Adjustment of the thickness of a film with (11-20) faces for a chosen minimum direct gap of MgZn2CdS4 (R3m)

At what thickness of a film with (11-20) faces does the minimum direct gap of MgZn2CdS4 (R3m) come to 2.258 eV, within 0.030 eV? Calculations with PBEsol in Quantum ESPRESSO 7.5 provide the answer. I could run the calculations only at the following settings: 3.9, 5.9, 7.8 and 9.8 Å.

My first calculation was made at 7.8 Å and gave 2.357 eV. The value was too high. Since one run alone does not indicate the direction, a second run followed at 3.9 Å, giving 2.761 eV. That step took the value away from the target. The next run was at 9.8 Å, on the opposite side, and gave 2.247 eV. Since this value lies within the tolerance, no further runs were needed, and the search took three runs in total.